This search goes through 17 crystals that contain scandium, calculating one formation energy at a time with RPA@r2SCAN in VASP, until one comes within 0.1000 eV/atom of −0.7334 eV/atom. The crystal structures were relaxed beforehand with r2SCAN, a different method from the one used for these calculations.

Here are the candidates with their mean atomic mass, which is known in advance.

| candidate | structure | mean atomic mass (u) |
|---|---|---|
| ScIn2N3 | Immm | 52.8 |
| ScPdSb | half-Heusler | 91.0 |
| La2ScAlO6 | R-3 | 44.6 |
| Sc3InN4 | P-43m | 38.2 |
| ScRhTe | half-Heusler | 91.8 |
| ScInN2 | P-4m2 | 46.9 |
| ScAlO3 | R3c | 24.0 |
| CuScO2 | P6_3/mmc | 35.1 |
| ScAuGe | half-Heusler | 104.9 |
| ScRhSe | half-Heusler | 75.6 |
| Sc2TiN3 | P-3m1 | 30.0 |
| ScPd2Sn | Heusler | 94.1 |
| LaScAl2O6 | P-3m1 | 33.4 |
| Sc2HfN3 | P-3m1 | 51.7 |
| Sc3AlO | Pm-3m | 35.6 |
| ScRhS | half-Heusler | 60.0 |
| ScTiN2 | R-3m | 30.2 |

Among crystals that contain scandium, earlier results suggest that the formation energy is mostly higher when the mean atomic mass is higher. The search makes use of this trend.

A first calculation for ScRhS gives −1.0565 eV/atom. Since the result is below the target, we look for a higher mean atomic mass. ScRhSe, at 75.6 u, gives −1.0792 eV/atom. The result for ScRhSe went the wrong way, despite the rule of thumb. The mean atomic mass alone does not settle the question, so we keep searching. Since the result is below the target, we look for a higher mean atomic mass. ScRhTe, at 91.8 u, gives −1.1334 eV/atom. Against the rule of thumb, ScRhTe took us further from the target. The mean atomic mass is clearly not the only factor, so the search continues. Since the result is below the target, we look for a higher mean atomic mass. ScAuGe, at 104.9 u, gives −0.6702 eV/atom. With a result this close to −0.7334 eV/atom, this crystal is the answer, found after four runs.